Screening crystals of space group P6/mmm for a target maximum zone-centre phonon frequency without LO shift

Using MACE with MACE-MPA-0, we calculate the maximum zone-centre phonon frequency without LO shift of 15 crystals of space group P6/mmm, one at a time, until one reaches 462 cm⁻¹ within 20 cm⁻¹. From earlier calculations, the candidates have the following values of volume per atom.

<table>
<tr><th>candidate</th><th>volume per atom (Å³)</th></tr>
<tr><td>Ag2P</td><td>17.69</td></tr>
<tr><td>SrGa2</td><td>26.09</td></tr>
<tr><td>LaIr3Ge2</td><td>17.93</td></tr>
<tr><td>NbCo6Si6</td><td>11.76</td></tr>
<tr><td>TiCu2</td><td>13.58</td></tr>
<tr><td>YIr5</td><td>17.57</td></tr>
<tr><td>VCo6Si6</td><td>11.60</td></tr>
<tr><td>BaZrIr6Si4</td><td>16.75</td></tr>
<tr><td>ScRh5</td><td>16.63</td></tr>
<tr><td>Cu2W</td><td>13.07</td></tr>
<tr><td>TaB2</td><td>9.22</td></tr>
<tr><td>YSi2</td><td>19.32</td></tr>
<tr><td>In2Ni3Ag</td><td>17.33</td></tr>
<tr><td>TlPb2</td><td>32.13</td></tr>
<tr><td>VB2</td><td>7.83</td></tr>
</table>

Earlier results for crystals of space group P6/mmm show that those with a larger volume per atom mostly have a lower maximum zone-centre phonon frequency without LO shift, which guides our choice among them. Our first calculation, for TlPb2, yields 77 cm⁻¹. The result is below the target. Next is YSi2, with a smaller volume per atom of 19.32 Å³, giving 363 cm⁻¹. Fitting a straight line to the last two results gives a volume per atom near 14.89 Å³. Running TiCu2, at 13.58 Å³, yields 231 cm⁻¹. Against expectation, TiCu2 moved the result away from the target. The volume per atom is clearly only part of the picture, and we continue. Since the value falls short, we try VB2, whose volume per atom is smaller at 7.83 Å³. It gives 891 cm⁻¹. The last two results point, on a straight line, to a volume per atom of about 11.57 Å³. The nearest remaining crystal is VCo6Si6, with 11.60 Å³, giving 454 cm⁻¹. The search ends here, since this crystal is the one that matches 462 cm⁻¹.